# Selection of crystals of three elements by maximum zone-centre phonon frequency without LO shift

The objective is to find, among 12 crystals of three elements, a crystal whose maximum zone-centre phonon frequency without LO shift is 204.1 cm⁻¹ within 20.0 cm⁻¹. Each candidate is calculated separately with PBEsol in VASP.

The table below lists the bulk modulus of each candidate, as known from earlier calculations.

| candidate | bulk modulus (GPa) |
|---|---|
| AlTlBi2 (P4/mmm) | 36 |
| GeSnO4 (I4_1/a) | 190 |
| MnAl2Ni3 (P4/mmm) | 171 |
| TiCoSi (Pnma) | 197 |
| CaAgAs (P6_3/mmc) | 61 |
| HfTaN2 (P-3m1) | 305 |
| MnAl2Mo3 (P4mm) | 202 |
| BaSb2O6 (P-31m) | 94 |
| BaIF (P4/nmm) | 34 |
| HfAl2Ru (F-43m) | 165 |
| TiCrH (Amm2) | 180 |
| HfTaSi (Ima2) | 186 |

Previous results for crystals of three elements suggest that a higher bulk modulus is mostly accompanied by a higher maximum zone-centre phonon frequency without LO shift. The next candidate is chosen on this basis.

1. The first candidate is TiCoSi, whose maximum zone-centre phonon frequency without LO shift comes out as 453.1 cm⁻¹.
2. To lower the result, the next crystal has a lower bulk modulus: HfAl2Ru, at 165 GPa. Its calculation gives 339.4 cm⁻¹.
3. The result lies above the target, so CaAgAs is taken next because of its lower bulk modulus of 61 GPa. It gives 230.2 cm⁻¹.
4. From a straight line through the previous two results, the target should lie at a bulk modulus of about 36 GPa. The nearest remaining crystal, AlTlBi2 at 36 GPa, gives 100.5 cm⁻¹.

After four runs, no untried candidate lies within the expected range of bulk modulus, which runs from 36 GPa to 61 GPa. The nearest value recorded was 230.2 cm⁻¹, for CaAgAs. The search therefore ends here without a result.